### Setting the distance to the site's neighbours of SiO2 (I-42d) by varying the share of Si replaced by Li

Using r2SCAN in the unnamed code, we search for the share of Si replaced by Li at which the distance to the site's neighbours of SiO2 (I-42d) equals 1.611 Å, give or take 0.020 Å. Since calculations could be done at 0, 6.25, 12.5 and 25 % only, the question must be answered among these values.

We begin at 12.5 % and obtain 1.866 Å.

The result lies above the target, and the direction is not yet known, so we add a run at 25 %. It gives 1.917 Å.

That moved us away from the target, so we go to the other side, to 0 %, and obtain 1.613 Å.

Since this is within the tolerance of the target value, the search is complete after three runs.